We search for the biaxial strain in the (100) plane that brings the density of W5Mo (C2/m) to 17.36 g/cm³ ± 0.04 g/cm³, using r2SCAN in VASP. Only 0, +1.2, +2.4 and +3.6 % can be used as settings for the runs.

The search begins at 0 %, with a result of 17.64 g/cm³.

The current value is too high. It is known that stretching a crystal usually lowers its density. Accordingly, +1.2 % comes next and yields 17.37 g/cm³.

The tolerance is met, and the search concludes.